For LaIrSi3 (I4mm), the biaxial strain in the (001) plane is sought at which the density comes to 7.63 g/cm³, with a tolerance of 0.02 g/cm³. Each run is a PET-OMat-S calculation in UPET. Calculations are available only at -2, -1, 0, +1 and +2 %.

The first run, at −2 %, gives 7.75 g/cm³.

So far the value is too high. It is known that stretching a crystal usually lowers its density. The next run accordingly used 0 % and obtained 7.55 g/cm³.

From a linear estimate through the last two points, the target lies at about −0.8 %. The next run therefore uses −1 % and gives 7.64 g/cm³.

This satisfies the tolerance around the target 7.63 g/cm³, and the search concludes after three runs.

All runs described in this section are collected in the following table, in the order in which they were performed.

```
strain (%)  density (g/cm³)
−2                     7.75
0                      7.55
−1                     7.64
```